The question is which of these 10 crystals of space group Cmmm has a maximum zone-centre phonon frequency without LO shift of 241 cm⁻¹, within 20 cm⁻¹. The maximum zone-centre phonon frequency without LO shift is calculated with PET-MAD-S 1.6 in UPET 0.3.1, one candidate at a time.

Earlier calculations already provide the volume per atom of all candidates:

\begin{tabular}{lr}
\hline
candidate & volume per atom (Å³) \\
\hline
MoTe2Se9 & 37.99 \\
Tl4Br3Cl & 31.23 \\
Na6ICl5 & 24.06 \\
TiNbAl6 & 15.67 \\
MoTe2S9 & 27.97 \\
ZrTiSi2 & 16.29 \\
MoTe2O9 & 14.65 \\
Ta2VW3 & 16.17 \\
InWO4 & 11.91 \\
CuAsF4 & 13.55 \\
\hline
\end{tabular}

For crystals of space group Cmmm, earlier results link a larger volume per atom to a lower maximum zone-centre phonon frequency without LO shift in most cases. This is used to pick the next candidate.

I started with ZrTiSi2 and got a maximum zone-centre phonon frequency without LO shift of 341 cm⁻¹. That is too high, so the next pick has a larger volume per atom: Na6ICl5, with 24.06 Å³. It gives 254 cm⁻¹. This is close enough to 241 cm⁻¹, and the search ends here after two runs.